Which value of the pressure brings TaGe2 (fluorite) to the wanted shortest interatomic distance

My goal was a shortest interatomic distance of 2.61 Å for TaGe2 (fluorite), within 0.02 Å, by adjusting the pressure. I did the calculations in the unnamed plane-wave code at the PBE level. Any run I do has to be at one of -2, -1, 0, 3, 7, 15, 30, 50, 75 and 100 GPa, as no other settings are possible.

At -2 GPa, the first result was 2.74 Å.

The value so far was too high. Since pressure usually brings the atoms closer together, I knew which side to go to, and the next run at -1 GPa gave 2.73 Å.

That moved toward the target, though not enough. I continued to 3 GPa and got 2.69 Å.

I was heading the right way but hadn't reached the target, so I tried 15 GPa next. The result was 2.61 Å.

This meets the target of 2.61 Å within the tolerance, and I ended the search after four runs.